The question considered here is which strain along [11-20] under uniaxial stress brings the mean nearest-neighbour distance of Sc6NiTe2 (P-62m) to 2.7394 Å, to within 0.0020 Å. It is answered by calculations in CP2K with LDA. Runs were possible at -2.4, -1.6, -0.8 and 0 % only, and the discussion below is confined to these settings.

As a starting point, the calculation at 0 % gives 2.7828 Å. At -1.6 %, the calculation gives 2.7483 Å. This setting was selected because the preceding value was too high and because stretching a crystal usually moves its atoms apart. Since the direction was correct but the step too small, the search proceeds further, to -2.4 %, where the value is 2.7397 Å. The result agrees with the target of 2.7394 Å to within the tolerance, so no further runs are required.